**A wanted mean nearest-neighbour distance for ZnSe (zinc blende) by adjusting the biaxial strain in the (001) plane**

Calculations with PBEsol in VASP 6.6.1 are used to find the biaxial strain in the (001) plane at which the mean nearest-neighbour distance of ZnSe (zinc blende) equals 2.435 Å within 0.001 Å. Runs are restricted to -1, -0.5, 0, +0.5 and +1 %, and the search is confined to these settings.

The first run, at 0 %, gives 2.441 Å. It is known that stretching a crystal usually moves its atoms apart. Because the current value is too high, the next run used -0.5 % and obtained 2.438 Å. By a straight line through the last two runs, the target lies at about -1.00 %. Taking the nearest setting, -1 %, the result is 2.435 Å. That meets the target: at -1 %, the result is 2.435 Å, after three runs.